Ga8Se7S (P3m1): finding the pressure that gives the wanted lattice parameter a

The lattice parameter a of Ga8Se7S (P3m1) should come to 3.7271 Å (tolerance 0.0020 Å). The pressure is varied, and each setting is calculated with PBE+D3(BJ) in GPAW 26.7.0. Runs can be done only at 0, 0.5, 1 and 1.5 GPa.

Beginning with 0 GPa, the value comes out at 3.7596 Å.

So far the value is too high. Known from physics: pressure usually shortens the lattice parameters. Next run uses 1 GPa and gives 3.7383 Å.

The last two runs, joined by a straight line, put the target near 1.53 GPa. Next is 1.5 GPa, the nearest available, with 3.7282 Å.

That is within the tolerance of the target, so the search stops here.

In the order they were carried out, the runs were as follows.

```
pressure (GPa)   a (Å)
0               3.7596
1               3.7383
1.5             3.7282
```